### Screening crystals that contain cadmium by band gap

Search over 13 crystals that contain cadmium for a band gap of 1.01 eV, within 0.10 eV. One PBEsol calculation per candidate, run in FLEUR. Candidates with their known mean atomic mass:

| candidate | structure | mean atomic mass (u) |
|---|---|---|
| Al2CdHg3Pd2 | Pm | 123 |
| Mg2Cd2HgS5 | R3m | 63 |
| Mg4ZnCdO6 | P-3m1 | 31 |
| SrCdF4 | P4/mmm | 46 |
| Zn2CdTe3 | P3m1 | 104 |
| ErYZnCd | F-43m | 108 |
| Cd3BiP | Cmme | 115 |
| Y2CdS4 | spinel | 60 |
| ScCd | CsCl type | 79 |
| RbCdF3 | cubic perovskite | 51 |
| Y2CdSe4 | P3m1 | 87 |
| Li2CdIr | F-43m | 80 |
| AlCdHgPd | Pm | 112 |

Among crystals that contain cadmium, a higher mean atomic mass has mostly gone with a smaller band gap in earlier results. The search uses this to pick candidates.

The search starts at AlCdHgPd, which gives a band gap of 0.00 eV. The result is too low. Moving to a lower mean atomic mass, Y2CdSe4 at 87 u gives 0.41 eV. A linear estimate puts the target at a mean atomic mass of about 50 u. RbCdF3 comes nearest with 51 u and yields 3.04 eV. Linear estimate: target near mean atomic mass 79 u. ScCd, at 79 u, is closest among those left and gives 0.00 eV. From the last two results on a straight line, the target lies at about 70 u in mean atomic mass. The run on Mg2Cd2HgS5 (63 u) gives 0.87 eV. Drawing a straight line through the last two results gives about 60 u for the mean atomic mass. Of those left, Y2CdS4 (60 u) is nearest: 0.98 eV. That is within the tolerance around the target of 1.01 eV, so this crystal is the answer. The search took six runs.